Calculations with PBE+D3(BJ), run in VASP, are used here to find the biaxial strain in the (0001) plane that brings the in-plane stress of Ga4Se3S (P3m1) to 2.21 GPa within 0.20 GPa. Here the choice is restricted: a run can be set up at -2, -1, +1 and +2 %, but nowhere else.

At +1 %, the starting point, the result is 1.12 GPa. It is well established that more stretching needs more tensile stress. Given that the current value is too low, +2 % is the natural next choice, and it yields 2.13 GPa. With that, the target of 2.21 GPa is met within the tolerance after two runs.